Here the uniaxial stress of Fe2Co3Pt3 (P-4m2) should come out at -2.059 GPa, within 0.400 GPa. The unknown is the strain along [001] under uniaxial stress. We search for it with PBE runs in VASP 6.6.1. The available settings are -2.4, -1.2, +1.2 and +2.4 %. No others can be run.

We start at -2.4 %. The result is -3.856 GPa.

The current value is too low. It is known that more stretching needs more tensile stress. This points towards +1.2 %, which gives 1.890 GPa.

On a straight line through the last two results, the target lies at about -1.3 %. At -1.2 %, the nearest available setting, we get -1.919 GPa.

This meets the target of -2.059 GPa. We stop here.